**Worked example: a target defect formation energy among indium vacancies**

Which of these 12 indium vacancies reaches a defect formation energy of 7.03 eV, within 0.20 eV? Candidates are calculated singly with SevenNet-l3i5+D3(BJ) in SevenNet. Below, outward shift of the neighbours for each candidate, taken from earlier calculations.

```
candidate	crystal structure	defect	mean outward shift of neighbours (Å)
GaInSbAs	R3m	In vacancy, cell of 27 atoms	-0.392
AlGaIn3N5	R3m	In vacancy (site 2 of 3), cell of 29 atoms	0.040
AlInAsP	Pmm2	In vacancy, cell of 31 atoms	-0.345
YScInN3	Pmmm	In vacancy (site 2 of 2), cell of 23 atoms	0.096
AlGaIn2O6	Cm	In vacancy (6-fold site), cell of 29 atoms	0.132
GaIn5Sb2P4	C222	In vacancy (site 3 of 3), cell of 23 atoms	-0.191
InHO2	Pmn2_1	In vacancy, cell of 31 atoms	0.159
InSb	zinc blende	In vacancy, cell of 31 atoms	-0.448
InP	zinc blende	In vacancy, cell of 31 atoms	-0.223
InAs	zinc blende	In vacancy, cell of 31 atoms	-0.384
AlIn5N6	P3m1	In vacancy (site 2 of 5), cell of 35 atoms	0.146
AlInCu2O4	P-3m1	In vacancy, cell of 31 atoms	0.042
```

Earlier results for indium vacancies show outward shift of the neighbours and defect formation energy mostly rising together: a larger outward shift of the neighbours, a higher defect formation energy. The next candidate is chosen accordingly.

Candidate 1 is the In vacancy in GaInSbAs, which gives 1.56 eV. This is too low, so a crystal with a larger outward shift of the neighbours comes next: the In vacancy in YScInN3, with an outward shift of the neighbours of 0.096 Å. It gives 4.89 eV. Too low, so the next pick has a larger outward shift of the neighbours: the In vacancy in InHO2, 0.159 Å, giving 9.25 eV. The last two results, on a straight line, meet the target at an outward shift of the neighbours of about 0.127 Å. Nearest among those left: the In vacancy in AlGaIn2O6, 0.132 Å, giving 6.90 eV. This crystal meets the tolerance and ends the search.